At what biaxial strain in the (0001) plane does LiCd5O3F5 (R3m) reach a volume per atom of 14.962 Å³, within 0.010 Å³? I worked it out with PBEsol calculations in VASP. The only settings I can do runs at are -1, -0.5, 0, +0.5 and +1 %.

First I tried 0 %. That gives 14.934 Å³. At this point the value is too low. Since stretching a crystal usually gives it more volume, I moved to +1 %, which gave 15.064 Å³. The results at 0 % and +1 % are on either side of the target, so I picked +0.5 % in between and got 14.999 Å³. I ended up bracketing 14.962 Å³ between 0 % and +0.5 %. These are adjacent settings and neither gets within the tolerance. Of the two, 0 % comes closest at 14.934 Å³, and linear interpolation puts the target at about +0.22 %.

The table below lists all of these runs in the order I ran them.

```
strain (%)  volume per atom (Å³)
0                         14.934
1                         15.064
0.5                       14.999
```